Task: among 12 crystals of space group P4_2/mnm, find one whose formation energy is −2.5978 eV/atom, within 0.1000 eV/atom. The formation energy comes from r2SCAN calculations in VASP, done one at a time.

The table below gives the volume per atom of every candidate, taken from earlier calculations.

| candidate | volume per atom (Å³) |
|---|---|
| AsO2 | 10.871 |
| Ga3Ru | 17.562 |
| HfO2 | 12.383 |
| Ta2CuO6 | 11.440 |
| GaSb | 30.502 |
| In3Os | 22.803 |
| Fe2TeS6 | 19.600 |
| In3Ru | 22.569 |
| Tl3Fe | 25.009 |
| Tl3Ru | 24.436 |
| Fe2TeSe6 | 23.305 |
| Al3Ru | 17.241 |

Among crystals of space group P4_2/mnm, a larger volume per atom mostly goes with a higher formation energy, according to earlier results. The search uses this as a guide.

The search starts with In3Ru, which gives −0.2371 eV/atom. Too high. The search moves to a smaller volume per atom and takes Ta2CuO6 (11.440 Å³). Its result is −2.5620 eV/atom. The result meets the target value −2.5978 eV/atom. This crystal is the one sought, found after two runs.